To find out at which thickness of a film with (100) faces the density of states near the Fermi level of ZrSi (Pnma) equals 0.54 states/eV per atom within 0.01 states/eV per atom, a series of PBE runs was made in VASP. We only have calculations at 3.5, 7, 10.5 and 14 Å, so those are the settings to choose from.

Starting at 10.5 Å, we get 0.56 states/eV per atom. This is too high. A single run can't tell us which way to move, so the next run is at 7 Å, giving 0.57 states/eV per atom. The direction was wrong. Going the other way, the next run at 14 Å gives 0.54 states/eV per atom. This is close enough to the target of 0.54 states/eV per atom, and the search ends after three runs.